Of 12 crystals of two elements, the one whose Young's modulus equals 177.7 GPa to within 10.0 GPa is to be identified. Calculations are done singly, with PET-MAD-S 1.6 using UPET.

From previous calculations, the following values of the volume per atom are known for the candidates.

| candidate | structure | volume per atom (Å³) |
|---|---|---|
| MgH2 | rutile | 9.99 |
| WSi2 | I4/mmm | 13.33 |
| SnS | rock salt | 24.74 |
| VN | rock salt | 8.65 |
| InBi | zinc blende | 38.41 |
| MgO | Pm-3n | 14.46 |
| Ca2As | I4/mmm | 27.06 |
| RhW | P4/mmm | 14.64 |
| Zn2C | Pnnm | 12.36 |
| Si3Sn | P-4m2 | 23.48 |
| TiAg3 | Imm2 | 17.01 |
| InC | rock salt | 13.70 |

Among crystals of two elements, a larger volume per atom has in earlier results mostly gone with a lower Young's modulus, and the selection is made accordingly.

1. First, MgO was calculated, giving 91.4 GPa.
2. The result falls short of the target. The next candidate is therefore VN, whose volume per atom is smaller at 8.65 Å³. Its result was 288.9 GPa.
3. A linear estimate from the last two results placed the target at a volume per atom of about 11.92 Å³. The nearest candidate left was Zn2C (12.36 Å³), which gave 176.8 GPa.

The result matches the target of 177.7 GPa, so this is the crystal that was looked for. The search took three runs.